# Matching a wanted work function within sheets that contain zirconium

Candidates come from a set of 11 sheets that contain zirconium, and PBE+D3(BJ) calculations in VASP 6.6.1 give the work function of each in turn until one reaches 4.841 eV, within 0.030 eV.

The table below collects the mean nearest-neighbour distance of the candidates from earlier calculations.

```
candidate                   form  mean nearest-neighbour distance (Å)
ZrSe2                   5 layers                               2.7056
ZrMoSe4             single layer                               2.5841
ZrHfVTe6                2 layers                               2.7983
ZrTe2       parallel, Te over Te                               2.8928
ZrTiSe4                 2 layers                               2.5875
ZrTiPTe2                2 layers                               2.6428
ZrTaS4                  2 layers                               2.4852
ZrTaSnS6                2 layers                               2.5017
ZrSnTe2Se2          single layer                               2.7905
ZrMo2S6             single layer                               2.4266
ZrHfTi2Se8              2 layers                               2.5853
```

For sheets that contain zirconium, earlier results indicate that the mean nearest-neighbour distance and the work function mostly move in opposite directions. The search therefore picks candidates by their mean nearest-neighbour distance. We start with ZrTaS4, which gives 5.246 eV. The result lies above the target. We move to a larger mean nearest-neighbour distance and take ZrTiPTe2 (2.6428 Å), which yields 4.942 eV. Joining the last two results by a straight line gives a mean nearest-neighbour distance of roughly 2.6952 Å. We take ZrSe2 (2.7056 Å), the nearest candidate left, and obtain 5.680 eV. Contrary to the rule of thumb, ZrSe2 lands further from the target, which shows that the mean nearest-neighbour distance is not the only factor. We continue. Since the value is too high, the next choice is ZrTe2, with a larger mean nearest-neighbour distance of 2.8928 Å. The calculation returns 4.854 eV. This crystal matches the target of 4.841 eV, so no further candidate is needed.